The target is a mean nearest-neighbour distance of 2.661 Å for ZnTe (zinc blende), with a tolerance of 0.002 Å. We vary the biaxial strain in the (001) plane and compute each setting with Stillinger-Weber in LAMMPS. The setup permits runs at 0, +1.2, +2.4 and +3.6 %. No intermediate or further settings enter the calculation.

We start at 0 % and obtain 2.642 Å.

So far the value is too low. We know that stretching a crystal usually moves its atoms apart. The next run therefore uses +2.4 % and returns 2.662 Å.

That meets the tolerance, so no further run is needed.

The runs bracket 2.661 Å, and interpolation places it at approximately +2.28 %.